Question: at which strain along [001] under uniaxial stress does the volume per atom of GaSb (zinc blende) reach 28.46 Å³, within 0.02 Å³? Calculations with PBEsol in GPAW are used to find out. The available settings are -1.6, -0.8, 0, +0.8 and +1.6 %, and no others can be run.

Beginning with +1.6 %, the value comes out at 28.73 Å³. Stretching a crystal usually gives it more volume. With the value too high, that points to +0.8 % as the next setting. Result: 28.62 Å³. The last two runs, joined by a straight line, put the target near −0.36 %. Next is 0 %, the nearest available, with 28.53 Å³. A straight line through the last two runs reaches the target at about −0.62 %. The nearest available setting is −0.8 %, which gives 28.45 Å³. Target reached, and the search ends after four runs.